# Search among crystals of four elements for a target effective electron mass

Sought: one of 16 crystals of four elements with an effective electron mass of 1.30 mₑ, within 0.05 mₑ. Candidates are calculated one at a time with r2SCAN in VASP.

Earlier calculations give the band gap for each candidate, as follows.

```
candidate,structure,band gap (eV)
K2GeSnSb2,P3m1,0.3
ZnSiPbSe4,I-4,1.3
Sc2CuAgO4,P-6m2,2.1
Y2Sc5GaN8,C222,0.7
Ga2In2GeO8,C2/m,2.2
Si4GeSnN8,Pm,3.3
Ga2In4AsP5,Cm,1.1
Zn2Al3GaO8,R-3m,4.3
Cd4Te2SeS,P-42m,0.9
Mg3Zn2CdTe6,P3m1,1.6
Ba3MgNb2O9,P-3m1,3.3
ZrHfSi2O8,Imm2,3.6
Al2In3As3P2,Cm,1.4
CuCNO,Cm,2.5
Mg2GaAgSe4,Pmn2_1,2.1
ZnAgSbO4,I-4,0.6
```

For crystals of four elements, earlier results link a larger band gap to a larger effective electron mass in most cases. The choice follows this rule.

First candidate: Ga2In2GeO8. Its effective electron mass comes out as 0.25 mₑ. The value falls short of the target, so the next candidate has a larger band gap. ZrHfSi2O8, at 3.6 eV, gives 1.29 mₑ. That is close enough to the target, and this crystal is the one looked for.